# Screening crystals that contain silicon by bulk modulus

I wanted to find, among 11 crystals that contain silicon, one with a bulk modulus of 222.0 GPa give or take 7.0 GPa. Each candidate was calculated in turn with rigid-ion Morse in LAMMPS. From earlier calculations I already had the mean nearest-neighbour distance of each candidate:

| candidate | mean nearest-neighbour distance (Å) |
|---|---|
| ZnSiO3 (Pnma) | 1.860 |
| TiSiO4 (Pmma) | 1.663 |
| ZrSiGeSnO8 (I-4) | 1.763 |
| ZrTiSiSnO8 (P-1) | 1.891 |
| TiSiO4 (P-3m1) | 1.675 |
| TiSiO4 (C222_1) | 1.663 |
| SiGeSn2O8 (P-1) | 1.873 |
| TiSiO4 (Pmmm) | 1.859 |
| SnSiO4 (Pmma) | 1.708 |
| Zn2SiSnO6 (P2_1/c) | 1.889 |
| Si3GeO8 (P2/m) | 1.825 |

For crystals that contain silicon, earlier results show that those with a larger mean nearest-neighbour distance mostly have a higher bulk modulus, so I used that to guide the choice.

I began with SnSiO4. Its bulk modulus comes out at 97.2 GPa. That is too low. The next candidate has a larger mean nearest-neighbour distance. It is Si3GeO8, at 1.825 Å, and it gives 298.6 GPa. A linear estimate from the last two results gives a mean nearest-neighbour distance of roughly 1.781 Å, so I went with ZrSiGeSnO8 (1.763 Å), the closest left, and got 217.3 GPa. This crystal is the one I was searching for.